At which share of As replaced by N does the volume per atom of GaAs (zinc blende) reach 16.4 Å³, within 0.6 Å³? We answer this with PBEsol calculations in Quantum ESPRESSO. Our choice is restricted to 0, 25, 50, 75 and 100 %, because these are the only settings at which a run can be done.

Our first calculation is at 0 %. It gives 22.7 Å³. With the first run at one end of the range giving too high a value, the search can only continue toward the other end. The next step is 50 %, which yields 16.4 Å³. This matches the target of 16.4 Å³ within the tolerance, so the search stops after two runs.